# Searching crystals that contain magnesium for a given band gap

The candidates are 10 crystals that contain magnesium. The goal is a band gap of 1.4 eV, within 0.1 eV. Each candidate is calculated separately with MS2 in VASP 6.6.1. Earlier calculations give the formation energy for every candidate. They are listed below.

| candidate | formation energy (eV/atom) |
|---|---|
| SrMg2N2 (P-3m1) | −0.78 |
| Mg2ZnN2 (P-3m1) | −0.31 |
| CaMg2N2 (P-3m1) | −0.88 |
| Mg3CdTe2Se2 (Pmmm) | −0.87 |
| MgSiO3 (Imm2) | −2.76 |
| MgHgTeSe (Pmm2) | −0.64 |
| MgMoN2 (P6_3/mmc) | −0.98 |
| Mg3CdSeS3 (Amm2) | −1.28 |
| Mg4HfTiSe8 (P222_1) | −1.27 |
| Mg3PtTe2Se2 (Pmmm) | −0.67 |

The choice of candidates is guided by earlier results for crystals that contain magnesium. In these, the band gap is mostly smaller when the formation energy is higher.

The search starts with Mg3PtTe2Se2. The result is 0.0 eV. The value is too low. Mg3CdSeS3 is calculated next, because its formation energy of −1.28 eV/atom is lower. The result is 2.4 eV. The linear estimate through the last two points is a formation energy of about −1.03 eV/atom. No remaining candidate matches it exactly. MgMoN2 is nearest, at −0.98 eV/atom, and gives 0.8 eV. A linear estimate from the last two results points to a formation energy of about −1.09 eV/atom. The closest remaining candidate is Mg4HfTiSe8, with −1.27 eV/atom. Its result is 1.0 eV. The search is complete, and it did not find the wanted crystal. Its formation energy should fall between −1.28 eV/atom and −1.27 eV/atom, given the results and the rule used to choose candidates. No remaining candidate falls there. The closest result, 1.0 eV, belongs to Mg4HfTiSe8. This took four runs in all.